## Finding the thickness of a hydrogen-capped film with (11-20) faces at which Ge (P6_3/mmc) reaches a target ionisation energy

To answer at which thickness of a hydrogen-capped film with (11-20) faces the ionisation energy of Ge (P6_3/mmc) reaches 4.96 eV within 0.05 eV, runs with PBEsol in GPAW 26.7.0 are carried out. Only the settings 4, 6, 8 and 10 Å were available for the runs.

A first run is made at 10 Å and gives 4.46 eV. Because the opening run already used the outermost setting and came out too low, the search could move in one direction only. The next run used 8 Å, with the result 4.64 eV. Moving on in the same direction, the next run is at 6 Å and gives 4.96 eV. Since this result is close enough to the target of 4.96 eV, the search ends.